Finding the biaxial strain in the (001) plane at which TiN (rock salt) has the wanted strain normal to the plane

We want to find the biaxial strain in the (001) plane at which the strain normal to the plane of TiN (rock salt) comes to 1.39 %, to within 0.30 %, using GFN1-xTB calculations in tblite. The setup allows runs at -3, -1.5, +1.5 and +3 % only, and nothing in between.

Our first calculation was done at +1.5 %. It gives -1.32 %. Our current value was too low. Physics helps here: a crystal that is stretched in a plane usually gets thinner across it. That fixes the side of the next setting, -1.5 %, and the run there gave 1.41 %. The value is within the tolerance, and we stopped the search at this point, after two runs in total.